**Biaxial strain in the (0001) plane as a control on the band gap of K4ZnP2 (R-3m)**

Calculations with PBEsol in the unnamed plane-wave code serve to locate the biaxial strain in the (0001) plane at which K4ZnP2 (R-3m) reaches a band gap of 0.870 eV, within 0.009 eV. Runs are possible at 0, +1.5, +3 and +4.5 % only, so the answer has to be one of these settings.

Starting at 0 %, the calculation gives 0.989 eV.

Starting at the edge of the range produced a result that was too high. The search therefore continues on the one remaining side with +1.5 %, for which the calculation gives 0.932 eV.

The last two runs, joined by a straight line, point to about +3.1 %. The run is made at +3 %, the nearest available setting, with a result of 0.871 eV.

This is within the tolerance, and the search ends after three runs.